HfNiSn (half-Heusler): setting the lattice parameter a by varying the share of Sn replaced by Ge

For HfNiSn (half-Heusler), the share of Sn replaced by Ge is sought at which the lattice parameter a comes to 5.9531 Å (within 0.0100 Å). Calculations with PET-OMAD-S in UPET 0.3.1 were used for this. It should be kept in mind that calculations are possible at 0, 25, 50, 75 and 100 % and at no other settings.

The initial run was done at 25 % and yields 5.9821 Å. Too high a value is obtained. To find the direction, a further run was made at 0 %, with a result of 6.0426 Å. The last step went the wrong way, so 75 %, on the other side, is tried next. It gives 5.8588 Å. Since the target falls between the values obtained at 25 % and 75 %, a run at 50 % was made, giving 5.9223 Å. No setting was found that meets the tolerance. The target of 5.9531 Å lies between the results for the neighbouring settings 25 % and 50 %, but neither result falls within tolerance. The closest is 25 %, with 5.9821 Å. A straight line between the two results reaches the target at about 37 %.